### A target bulk modulus sought within crystals of space group P-43m

This entry records the search for a crystal, among 9 crystals of space group P-43m, with a bulk modulus of 79.89 GPa, within 2.00 GPa. The bulk modulus is calculated with PBE in VASP, one candidate at a time.

For each candidate, the volume per atom is available from earlier work and appears in the table below.

| candidate | volume per atom (Å³) |
|---|---|
| Zn4S3O | 18.00 |
| In4Sb3P | 33.76 |
| In4AsP3 | 27.20 |
| Al4AsP3 | 21.49 |
| GaAl3As4 | 23.60 |
| Zn3CdO4 | 13.45 |
| Ga4SbP3 | 22.94 |
| Ga4AsP3 | 21.52 |
| AlIn3Bi4 | 38.34 |

Previous results for crystals of space group P-43m suggest that the bulk modulus is mostly lower when the volume per atom is larger, and the candidates are chosen accordingly.

The search begins with Ga4SbP3, for which the calculated bulk modulus is 65.46 GPa.

With the value too low, Zn4S3O is chosen next for its smaller volume per atom of 18.00 Å³. The calculation returns 79.79 GPa.

This crystal therefore meets the target of 79.89 GPa within the tolerance and is the one sought.